**Screening films with (11-20) faces for a given surface energy**

We search 13 films with (11-20) faces for a surface energy of 0.83 J/m², within 0.04 J/m², calculating one candidate at a time with r2SCAN+D4 in the unnamed code. Known from earlier work, the mean nearest-neighbour distance of each candidate is shown below.

<table>
<tr><th>candidate</th><th>crystal structure</th><th>film</th><th>mean nearest-neighbour distance (Å)</th></tr>
<tr><td>GaCuO2(11-20)</td><td>R-3m</td><td>4.5 Å</td><td>1.834</td></tr>
<tr><td>GaSb(11-20)</td><td>wurtzite</td><td>10.8 Å</td><td>2.627</td></tr>
<tr><td>Li4CuAgSb2(11-20)</td><td>R3m</td><td>4.6 Å</td><td>2.627</td></tr>
<tr><td>MgCdS2(11-20)</td><td>P3m1</td><td>6.0 Å</td><td>2.418</td></tr>
<tr><td>ZnHgO2(11-20)</td><td>P3m1</td><td>6.8 Å</td><td>1.926</td></tr>
<tr><td>GaAlAs2(11-20)</td><td>P3m1</td><td>8.0 Å</td><td>2.416</td></tr>
<tr><td>CaCu2S2(11-20)</td><td>P-3m1</td><td>7.7 Å</td><td>2.364</td></tr>
<tr><td>AlN(11-20)</td><td>wurtzite</td><td>9.4 Å</td><td>1.836</td></tr>
<tr><td>Al3Cu2(11-20)</td><td>P-3m1</td><td>8.2 Å</td><td>2.463</td></tr>
<tr><td>MgO(11-20)</td><td>wurtzite</td><td>6.6 Å</td><td>1.915</td></tr>
<tr><td>Zn2Cd2SeS3(11-20)</td><td>R3m</td><td>10.0 Å</td><td>2.384</td></tr>
<tr><td>LaAlO3(11-20)</td><td>R-3c</td><td>8.0 Å</td><td>1.958</td></tr>
<tr><td>Ga2O3(11-20)</td><td>R-3</td><td>7.6 Å</td><td>1.835</td></tr>
</table>

Previous work on films with (11-20) faces shows that their mean nearest-neighbour distances and surface energies mostly move in opposite directions, which guides the selection.

First comes MgO(11-20), whose surface energy is 1.62 J/m². Too high. The next candidate should have a larger mean nearest-neighbour distance, so we take CaCu2S2(11-20) (2.364 Å). Its result is 0.79 J/m². This crystal is therefore the one sought, and the search ends after two runs.